**The mean nearest-neighbour distance of crystals of space group R3m: finding a match to a target**

Among 14 crystals of space group R3m, one with a mean nearest-neighbour distance of 2.54 Å, within 0.03 Å, is sought. Candidates are calculated one at a time with MACE-MPA-0 in MACE 0.3.16. The candidates and their known mean atomic mass are as follows:

\begin{tabular}{lr}
\hline
candidate & mean atomic mass (u) \\
\hline
Cu3Ag2BrCl4 & 62.81 \\
GaSbN2 & 54.87 \\
Al2Ga3Bi2As3 & 90.59 \\
Si6SnPb & 61.80 \\
Mn3Ni2Pd2 & 70.72 \\
Sc2Hf3PC4 & 70.44 \\
ZrMoCN & 53.30 \\
Ga2In2Sb3N & 93.55 \\
ScAlSb2O6 & 41.15 \\
Al4GaBiAs4 & 68.63 \\
Al2In3As2P3 & 64.12 \\
MgZn2CdO4 & 41.43 \\
Li2Co3NiO8 & 26.95 \\
CdSiN2 & 42.13 \\
\hline
\end{tabular}

For crystals of space group R3m, earlier results link a higher mean atomic mass to a larger mean nearest-neighbour distance in most cases, which guides the choice of candidate.

1. The search starts with Cu3Ag2BrCl4: 2.43 Å.
2. Too low. Moving to a higher mean atomic mass, the next candidate is Mn3Ni2Pd2 (70.72 u), which yields 2.57 Å.

That meets the target of 2.54 Å, and the search stops after two runs.